## Matching a target density among crystals of space group P4/mmm that contain oxygen

Which of 10 crystals of space group P4/mmm that contain oxygen had a density of 6.81 g/cm³, to within 0.07 g/cm³, was determined by calculating one candidate at a time with SevenNet-0+D3(BJ) in SevenNet.

The table below gave the known mean atomic mass of each candidate.

```
candidate	mean atomic mass (u)
KLaSn2O6	51
Ba2TiSnO6	54
BaSrHf2O6	68
BaSrTi2O6	42
Sr2HfTiO6	50
ZrAl2PbO6	45
KLaZr2O6	46
LiSn2BiO6	55
Sr2TaInO6	57
Sr2HfSnO6	57
```

The choice of candidates followed earlier results for crystals of space group P4/mmm that contain oxygen, in which a higher mean atomic mass mostly came with a higher density.

Calculation began with KLaSn2O6, whose density came out at 6.26 g/cm³.

The value lay below the target. Sr2TaInO6, with a higher mean atomic mass of 57 u, was calculated next and gave 6.78 g/cm³.

This was the crystal that had been looked for, and the search ended.